Finding the share of Cl replaced by Br that gives AgCl (rock salt) a chosen electronic permittivity

At which share of Cl replaced by Br does the electronic permittivity of AgCl (rock salt) reach 5.645, to within 0.050? Calculations with PBE in VASP are used to find out. Only the settings 0, 25, 50, 75 and 100 % are available for calculation.

The search starts at 100 %. The result there is 5.877. With the first setting already at the limit of the range and its result too high, every remaining candidate lies on one side. Next in line is 75 %, with a result of 5.632. The value lies inside the tolerance, so the search finishes with two runs. To reach 5.645 exactly, interpolation between the runs suggests a setting of about 76.3 %.